At which pressure does the volume per atom of CoNi2B3 (C2/m) reach 7.753 Å³, within 0.007 Å³? Calculations with PBEsol in VASP 6.6.1 answer the question. Calculations are available only at 0, 1.5, 3 and 6 GPa.

At 3 GPa, the first calculation gives 7.675 Å³. The value found up to this point is too low. Pressure lowers the volume per atom, so the search moves to 1.5 GPa, where the result is 7.713 Å³. By a linear estimate from the last two runs, the target lies at about -0.1 GPa. The closest setting that can be used is 0 GPa, and it gives 7.752 Å³. That is close enough to the target of 7.753 Å³, and the search stops here.